### Finding a crystal with a chosen formation energy among crystals that contain mercury

Among 9 crystals that contain mercury, we look for one with a formation energy of −0.55 eV/atom within 0.06 eV/atom, calculating the formation energy with PBEsol in VASP 6.6.1 for one candidate at a time. We start from the known mean atomic mass of the candidates, listed below.

```
candidate    structure  mean atomic mass (u)
Mg4ZnHgO6        P-3m1                 38.27
Hg3PbS4          Pm-3m                117.15
AlHgO2            R-3m                 64.89
HgPbO3            R-3c                 91.16
Cd4HgTe5          Imm2                128.82
Mg3Hg2Te5        I-4m2                111.21
RbKHgO2           Cmcm                 71.43
CdHgPbTe2Se         Cm                142.40
TiAg2HgO4        P-3m1                 66.02
```

The choice follows a trend from earlier results for crystals that contain mercury: where the mean atomic mass is higher, the formation energy is mostly higher as well. The first candidate is Hg3PbS4, and its formation energy comes out as −0.16 eV/atom. The value exceeds the target, so we move to HgPbO3, whose mean atomic mass of 91.16 u is lower. It gives −0.67 eV/atom. The value falls short of the target, so we move to Mg3Hg2Te5, whose mean atomic mass of 111.21 u is higher. It gives −0.54 eV/atom. With this value within the tolerance, the search has found its crystal after three runs.